Calculations with PBE in the unnamed plane-wave code are used to find a suitable thickness of a film with (10-10) faces for Zr3VRu3Si2 (P-62m). The target is a mean nearest-neighbour distance of 2.5899 Å. The tolerance is 0.0002 Å. Calculations are restricted to the settings 5.7, 11.5, 17.2 and 22.9 Å.

A first calculation is made at 5.7 Å. It returns 2.5894 Å. An extreme setting was used first. Its result is too low. This leaves the settings on one side only. The workflow selects 17.2 Å from them and obtains 2.5954 Å. Since the target lies between the values at 5.7 Å and 17.2 Å, the search narrows to that range. The next setting is 11.5 Å. It gives 2.5899 Å. The result matches the target of 2.5899 Å within the tolerance. No further runs are needed.